**Locating the share of Ag replaced by Au at which MgAg (CsCl type) reaches a set entropy at 298 K**

The task is to find the share of Ag replaced by Au that puts the entropy at 298 K of MgAg (CsCl type) at 38.71 J/(K·mol of atoms), with a tolerance of 0.10 J/(K·mol of atoms). We calculate with PBEsol, using VASP. The available settings are 0, 25, 50, 75 and 100 %. There are no runs at any other setting.

The first run is at 25 % and gives 38.01 J/(K·mol of atoms). That is too low, and one run does not tell us which way to go. So a second run at 75 %: it gives 39.42 J/(K·mol of atoms). On a straight line through the last two results, the target sits at about 50 %. At 50 %, the nearest setting, we get 38.65 J/(K·mol of atoms). This lies within the tolerance of the target, and the search is done.